The aim is to find which of 10 crystals that contain antimony has a Debye temperature of 218.9 K, within 10.0 K, calculating one candidate at a time with PET-MAD-S 1.6 in UPET. Known values of mean atomic mass for the candidates are collected below.

| candidate | structure | mean atomic mass (u) |
|---|---|---|
| InSbAsP | Pmm2 | 85.62 |
| Al3Ga2In5Sb6As4 | Pm | 91.24 |
| Al5Sb2As3 | Cm | 60.32 |
| Ga8Sb2As3P3 | Pm | 69.94 |
| ZnSiSbAs | I2_12_12_1 | 72.54 |
| In6SbAs3N2 | P3m1 | 88.62 |
| Na2SbPN4 | I-4 | 31.84 |
| Al2GaSb3 | I-4m2 | 81.49 |
| K2TaSbO6 | P4/mmm | 47.69 |
| GaIn3Sb3P | Amm2 | 101.30 |

For crystals that contain antimony, earlier results indicate that Debye temperature mostly falls where mean atomic mass is higher. The search uses this to pick candidates.

The first candidate is Ga8Sb2As3P3, with a Debye temperature of 331.9 K. Since the result is too high, In6SbAs3N2 is chosen next for its higher mean atomic mass of 88.62 u, and it gives 233.8 K. Next, Al3Ga2In5Sb6As4 is chosen, since its mean atomic mass of 91.24 u lies nearest to the 91.46 u given by a straight line through the last two results. It gives 241.2 K. Against the rule of thumb, Al3Ga2In5Sb6As4 lands further from the target, which shows that mean atomic mass alone does not decide. The search continues. Since the result is too high, GaIn3Sb3P is chosen next for its higher mean atomic mass of 101.30 u, and it gives 220.5 K. Being within the tolerance, this crystal concludes the search.